Calculations with PBEsol in VASP 6.6.1 determine at which biaxial strain in the (0001) plane the mean nearest-neighbour distance of MoSiC2 (P6_3mc) reaches 1.916 Å, to within 0.001 Å. Calculations are available only at -1, 0, +1 and +2 %.

A first calculation at 0 % returns 1.925 Å. It is known that stretching a crystal usually moves its atoms apart. The value so far is too high, so the search continues with -1 %, which yields 1.916 Å. This matches the target within the tolerance. The search ends here, after two runs.